Screening crystals of space group P3m1 for a wanted band gap

The question for this entry: which of 8 crystals of space group P3m1 has a band gap of 1.090 eV, within 0.200 eV? We calculate the band gap with MGGAC in VASP, one candidate at a time. We did not relax the structures again here. They come from an earlier relaxation with PBEsol.

The table below lists the mean atomic mass of each candidate, which is already known.

| candidate | mean atomic mass (u) |
|---|---|
| InBN2 | 38.41 |
| W3MoN4 | 87.94 |
| AlBN2 | 16.45 |
| GaBN2 | 27.14 |
| RuW3N4 | 88.58 |
| TiW3N4 | 81.93 |
| VW3N4 | 82.31 |
| ScBN2 | 20.95 |

For crystals of space group P3m1, earlier results show a band gap that is mostly smaller where the mean atomic mass is higher. We let this guide which candidate to try.

The first candidate is ScBN2. Its band gap comes out as 2.410 eV.

The result is above the target. We move to a higher mean atomic mass and pick InBN2 (38.41 u), which gives 1.218 eV.

That is within the tolerance, so this is the crystal we were looking for.